Among 11 sheets that contain sulfur, the search looks for one whose electron affinity comes to 4.57 eV, give or take 0.04 eV, calculating candidates one by one with r2SCAN+rVV10 in VASP 6.6.1. The structures themselves were not optimized in this step but had already been relaxed with r2SCAN+D3(BJ).

The table below gathers the band gap of each candidate, taken from earlier calculations.

```
candidate          form  band gap (eV)
HfSnS4         2 layers            0.6
WMo3S8     single layer            1.8
Bi2Te2S        2 layers            0.9
PtSn2S6    single layer            1.7
GaS            3 layers            2.3
WMoS4      single layer            1.9
Cu2WS4     single layer            1.8
W2SeS3     single layer            1.9
InS            3 layers            1.6
Mo2SeS3        2 layers            1.2
SrBiS2F    single layer            1.1
```

Earlier results for sheets that contain sulfur offer a useful guide: among them, a larger band gap mostly goes with a smaller electron affinity. That pattern shapes the choice of which candidate to try.

For HfSnS4, the first crystal tried, the result is 6.30 eV. Being too high, the result points towards a larger band gap, so WMo3S8 is tried next. Its band gap is 1.8 eV, and it yields 4.29 eV. Drawing a straight line through the two latest results suggests a band gap of roughly 1.6 eV. The nearest remaining candidate is InS, at 1.6 eV, which yields 4.60 eV. This result is close enough to the target of 4.57 eV, which makes this crystal the one sought.